**Finding a crystal with the wanted Debye temperature among crystals that contain cadmium**

The aim is to find, among 11 crystals that contain cadmium, one whose Debye temperature is 363 K to within 5 K. Each candidate is calculated in turn with r2SCAN, using VASP 6.6.1.

For each candidate, the mean nearest-neighbour distance from earlier calculations is as follows.

| candidate | mean nearest-neighbour distance (Å) |
|---|---|
| Cd2Si2SbAs3 (C2) | 2.4642 |
| HgCdTe2 (P4/mmm) | 3.0353 |
| In2CdSnAs2P2 (Fmm2) | 2.5699 |
| TaCd3 (Cu3Au type) | 3.0149 |
| Cd4TeSeS2 (I-4) | 2.6028 |
| CdSiSbAs (I2_12_12_1) | 2.5157 |
| CdTe (rock salt) | 3.0424 |
| Cd4Te2SeS (Pm) | 2.6517 |
| CdSe (zinc blende) | 2.6581 |
| CdSO4 (Cmcm) | 1.6065 |
| Ga2CdGeAs4 (I-42m) | 2.4696 |

For crystals that contain cadmium, earlier calculations suggest that the mean nearest-neighbour distance and the Debye temperature tend to move in opposite directions: a larger mean nearest-neighbour distance mostly means a lower Debye temperature. That guides which candidate to try.

1. First up is Ga2CdGeAs4, with a Debye temperature of 307 K.
2. Too low a value calls for a smaller mean nearest-neighbour distance. The candidate Cd2Si2SbAs3, with 2.4642 Å, is calculated next and gives 281 K.
3. This time the rule of thumb did not hold: Cd2Si2SbAs3 took us further from the target. So the mean nearest-neighbour distance is not all that matters here. The search goes on. Being below the target, the result points to a crystal with a smaller mean nearest-neighbour distance. For CdSO4, with 1.6065 Å, the calculation gives 366 K.

That fits the target of 363 K, so this crystal is the answer.